**Share of Si replaced by Sn as a means of adjusting the density of Si5GeN8 (Pm)**

Calculations with PBEsol in the unnamed plane-wave code were used to find the share of Si replaced by Sn at which Si5GeN8 (Pm) has a density of 5.941 g/cm³, within 0.100 g/cm³. Runs can be performed at 0, 20, 60, 80 and 100 %, and at no other setting.

The initial run at 60 % resulted in 5.175 g/cm³. The value was too low, but one run cannot show the direction. We therefore ran a second calculation at 20 % and obtained 4.246 g/cm³. The last two runs define a straight line that meets the target at roughly 93 %. The nearest setting we could use was 100 %, and it gave 5.906 g/cm³. This meets the tolerance. In total, the search required three runs.